### Selecting from films that contain silicon by ionisation energy

The search covers 9 films that contain silicon, with an ionisation energy of 4.923 eV, within 0.100 eV, as the aim. One candidate at a time is calculated with r2SCAN in VASP 6.6.1. All structures used here had previously been relaxed with PBEsol.

The table below lists the band gap of every candidate, taken from earlier calculations.

```
candidate      crystal structure              film  band gap (eV)
SiGe(10-10)             wurtzite  16.9 Å, H-capped            0.9
TiSiC2(11-20)               P3m1             9.7 Å            1.2
SiGe2(11-20)                P3m1   5.9 Å, H-capped            1.8
SiC(110)             zinc blende  10.8 Å, H-capped            2.2
SiTe2(110)                 I-42d            20.0 Å            1.1
Si2Sn(010)                  Imm2   6.1 Å, H-capped            1.3
SiGeO4(110)               I4_1md             4.3 Å            3.7
HfSiO4(100)               P4/nbm            10.1 Å            4.5
Si3GeSn2(100)               Imm2   8.2 Å, H-capped            1.1
```

For films that contain silicon, earlier results show that a larger band gap mostly goes with a higher ionisation energy, and this guides the choice.

1. The search starts with Si3GeSn2(100), which gives 4.645 eV.
2. Since the result is too low, Si2Sn(010) is taken next, with its larger band gap of 1.3 eV. It gives 4.960 eV.

The result meets the target of 4.923 eV within the tolerance, so this is the crystal sought.